At which share of Al replaced by Ni does the maximum gap near the Fermi level of LaAlO3 (R-3c) reach 4.432 eV, within 0.100 eV? This is answered by calculations with r2SCAN in VASP. For this question, the available settings are 0, 7.14, 12.5 and 25 % only.

The first run, at 25 %, gives 1.393 eV. An extreme setting was used first, and the value it produced is below the target. Because no setting lies further out, the search proceeds inward to 12.5 %, which gives 1.838 eV.

The last step went in the right direction but not far enough. The next run is at 7.14 %, further on, and gives 1.887 eV. The change was in the right direction but too small. Going on to 0 % gives 4.382 eV. This agrees with the target of 4.432 eV to within the tolerance, which ends the search after four runs.